Using MACE with MACE-MPA-0, 16 crystals of three elements are screened one at a time for an elastic constant C11 of 345.9 GPa, within 10.0 GPa. Below are the candidates with their volume per atom, obtained in earlier calculations.

| candidate | structure | volume per atom (Å³) |
|---|---|---|
| VWN2 | P4/mmm | 9.32 |
| TiMoN2 | P4/mmm | 9.79 |
| Ta4Al3C6 | P6_3/mmc | 11.24 |
| Nb2Cd2O7 | Fd-3m | 13.44 |
| Al2CuB6 | R-3m | 8.34 |
| Au8SO3 | P-42m | 19.48 |
| In5As4P | I-4m2 | 29.05 |
| TiNiSi | P-62m | 13.19 |
| Cd4HgS5 | R3m | 26.48 |
| AlCoCu2 | P4mm | 11.93 |
| Ti2FeRu | P4/mmm | 13.84 |
| CdAl2O4 | R3m | 11.27 |
| Mg4ZnO5 | I4/mmm | 9.77 |
| ZrSiO4 | P-42_1m | 10.45 |
| Sc4GaIn | P-6m2 | 22.08 |
| Al5GaN6 | P31m | 10.85 |

For crystals of three elements, earlier results link a larger volume per atom to a lower elastic constant C11 in most cases. The choice of candidates follows that trend.

1. A first calculation for AlCoCu2 returns 166.7 GPa.
2. Since the result falls short, Al2CuB6 is chosen for its smaller volume per atom of 8.34 Å³. Result: 341.3 GPa.

That matches the target of 345.9 GPa, and the search ends after two runs.